The task is to find, among 11 antimony-doped crystals, a crystal whose change in volume per atom is 0.7 % to within 0.1 %. Each candidate is calculated separately using VASP 6.6.1 with r2SCAN. Before choosing, I collected the distance to the site's neighbours of each candidate from earlier calculations, as shown in the following table.

<table>
<tr><th>candidate</th><th>crystal structure</th><th>defect</th><th>mean distance to neighbours (Å)</th></tr>
<tr><td>Cs2TeI6</td><td>Fm-3m</td><td>Sb-doped, cell of 36 atoms</td><td>2.9485</td></tr>
<tr><td>CdHg2Te3</td><td>P3m1</td><td>Sb-doped, cell of 24 atoms</td><td>2.7451</td></tr>
<tr><td>NbSiC2</td><td>P3m1</td><td>Sb-doped, cell of 32 atoms</td><td>2.1302</td></tr>
<tr><td>MgHgTeSe</td><td>R3m</td><td>Sb-doped, cell of 28 atoms</td><td>2.7437</td></tr>
<tr><td>SiGeN2O</td><td>Cm</td><td>Sb-doped, cell of 35 atoms</td><td>2.0429</td></tr>
<tr><td>MoSn3S8</td><td>R-3m</td><td>Sb-doped, cell of 24 atoms</td><td>2.6197</td></tr>
<tr><td>Si3Ge2C</td><td>P3m1</td><td>Sb-doped, cell of 24 atoms</td><td>2.5072</td></tr>
<tr><td>Te5Se</td><td>C2</td><td>Sb-doped, cell of 36 atoms</td><td>2.8616</td></tr>
<tr><td>MoSi4C5</td><td>P3m1</td><td>Sb-doped, cell of 40 atoms</td><td>2.0868</td></tr>
<tr><td>BaMg2Bi2</td><td>P-3m1</td><td>Sb-doped, cell of 30 atoms</td><td>2.9151</td></tr>
<tr><td>PbSnS2</td><td>P4/mmm</td><td>Sb-doped, cell of 32 atoms</td><td>2.8308</td></tr>
</table>

Earlier results for antimony-doped crystals show that those with a larger distance to the site's neighbours mostly have a smaller change in volume per atom, and I used this to guide my choice.

The first calculation, for Sb-doped NbSiC2, gives 0.9 %. The value is above the target. I therefore chose Sb-doped Si3Ge2C, with its larger distance to the site's neighbours of 2.5072 Å, and got 2.7 %. Against the rule of thumb, Sb-doped Si3Ge2C took the result further from the target. The distance to the site's neighbours is clearly not the only factor, and the search goes on. Since the result is too high, I moved to Sb-doped Cs2TeI6, whose distance to the site's neighbours is larger at 2.9485 Å. The result is -0.6 %. Drawing a straight line through the two latest results suggests a distance to the site's neighbours of roughly 2.7747 Å. The closest remaining crystal is Sb-doped CdHg2Te3, at 2.7451 Å, which yields -0.7 %. For Sb-doped CdHg2Te3 the value moved the wrong way, contrary to what the rule of thumb suggests. So the distance to the site's neighbours does not decide everything, and I carry on. Since the result is too low, I moved to Sb-doped MoSn3S8, whose distance to the site's neighbours is smaller at 2.6197 Å. The result is 0.7 %. This is the crystal I was looking for, so the search ends after five runs.